### Matching a required volume per atom within crystals that contain niobium

This entry searches 13 crystals that contain niobium for a volume per atom of 10.056 Å³ within 0.300 Å³, calculating one candidate at a time by PBE in the unnamed plane-wave code. Each candidate's mean atomic mass is given below. These values are known before the search starts.

<table>
<tr><th>candidate</th><th>mean atomic mass (u)</th></tr>
<tr><td>Ba3Nb2ZnO9 (P-3m1)</td><td>53.81</td></tr>
<tr><td>HfTi4Nb2N7 (R3m)</td><td>46.70</td></tr>
<tr><td>Ti2NbN3 (P-3m1)</td><td>38.44</td></tr>
<tr><td>NbCo2 (cubic Laves)</td><td>70.26</td></tr>
<tr><td>Nb3Sb (Pm-3n)</td><td>100.12</td></tr>
<tr><td>NbSbO4 (Pnna)</td><td>46.44</td></tr>
<tr><td>TaNb3Sb2As2 (Cm)</td><td>106.63</td></tr>
<tr><td>Nb3CrC2N2 (P-6m2)</td><td>47.84</td></tr>
<tr><td>Hf5Nb2N7 (C2/m)</td><td>84.02</td></tr>
<tr><td>BaNbO3 (cubic perovskite)</td><td>55.65</td></tr>
<tr><td>NbWCN (Pmm2)</td><td>75.69</td></tr>
<tr><td>Ta2NbSi3C6 (P3m1)</td><td>50.93</td></tr>
<tr><td>Li7NbO6 (R3)</td><td>16.96</td></tr>
</table>

In earlier results for crystals that contain niobium, crystals with a higher mean atomic mass mostly had a larger volume per atom. I rely on this when picking the next candidate. I start with TaNb3Sb2As2 and obtain 19.515 Å³. The value exceeds the target. Next comes Ti2NbN3, with a lower mean atomic mass of 38.44 u, and it gives 9.992 Å³. This run settles the question. Ti2NbN3 has a value of 9.992 Å³.